Identifying, among crystals that contain nitrogen, a crystal with the required Grüneisen parameter

Among 8 crystals that contain nitrogen, we seek one whose Grüneisen parameter is 0.87 within 0.04, calculating candidates one by one with PBE in VASP 6.6.1.

Earlier calculations give the Debye temperature of each candidate, as listed in the table below.

```
candidate	structure	elastic Debye temperature (K)
HfN	rock salt	492.06
AlB3N4	P-43m	1436.05
AlBN2	P-4m2	1192.32
BN	zinc blende	1892.86
BN	wurtzite	1893.48
ScN	rock salt	880.29
AlN	zinc blende	922.58
Al3BN4	P-43m	1043.28
```

Earlier results for crystals that contain nitrogen show that those with a higher Debye temperature mostly have a smaller Grüneisen parameter, and this guides the choice of candidate.

We begin with ScN, which gives 1.83. Being too high, the result points towards a higher Debye temperature. The choice falls on BN (wurtzite) (1893.48 K), which gives 0.86. This is the crystal that was looked for, and no further candidates need be examined.